The question is which of 9 crystals that contain tin has a density of 6.012 g/cm³, within 0.060 g/cm³. The density is calculated with PBE+D3(BJ) in VASP 6.6.1, one candidate at a time.

Each candidate has a known mean atomic mass. These values are listed here.

| candidate | mean atomic mass (u) |
|---|---|
| Sn4Te4SeS3 (P3m1) | 96.7 |
| MgSn3O4 (Amm2) | 55.6 |
| HfSnS4 (P-3m1) | 70.9 |
| VSnSe4 (C2/m) | 80.9 |
| GaGeSnSb3Se8 (Pm) | 89.9 |
| PtSnTe2SeS (P3m1) | 113.3 |
| VSnTe4 (P3m1) | 113.3 |
| Zr2HfSnSe8 (Cm) | 92.6 |
| Sn3PbI8 (P-3m1) | 131.5 |

The choice of candidate relies on earlier results for crystals that contain tin. In those results, the density is mostly higher where the mean atomic mass is higher. For Zr2HfSnSe8, the first candidate, the density is 6.198 g/cm³. This is too high. So a crystal with a lower mean atomic mass is next: VSnSe4, with 80.9 u. It gives 6.027 g/cm³. This matches the target of 6.012 g/cm³ within the tolerance. The search ends with this crystal.